We search 10 crystals that contain ruthenium for one with a phonon-limited hole mobility at 300 K of 185.38 cm²/(V s), allowing 2.00 cm²/(V s) either way. Each candidate is calculated on its own, with r2SCAN in VASP 6.6.1. For the mobility, the bands were fitted to HSE06 in VASP, and the electron–phonon couplings come from a GGA in Quantum ESPRESSO.

Here is the band gap for each candidate, as found in earlier calculations:

\begin{tabular}{lr}
\hline
candidate & band gap (eV) \\
\hline
HfAl2Ru (F-43m) & 0.3 \\
NbRuBi (half-Heusler) & 0.6 \\
ZrAl2Ru (F-43m) & 0.5 \\
TaRuBi (half-Heusler) & 0.8 \\
NbRuSb (half-Heusler) & 0.6 \\
TiAl2Ru (F-43m) & 0.6 \\
NbRuP (half-Heusler) & 0.5 \\
TaRuSb (half-Heusler) & 0.9 \\
TaRuP (half-Heusler) & 0.8 \\
TaRuAs (half-Heusler) & 0.9 \\
\hline
\end{tabular}

For crystals that contain ruthenium, a larger band gap mostly goes with a lower phonon-limited hole mobility at 300 K, as earlier results show. That helps us decide which candidate to try. The first candidate is ZrAl2Ru, which gives 169.23 cm²/(V s). To bring the value up, we go to a crystal with a smaller band gap: HfAl2Ru, at 0.3 eV. This gives 186.18 cm²/(V s). This crystal meets the target of 185.38 cm²/(V s), so no more candidates need to be checked. In total the search took two runs.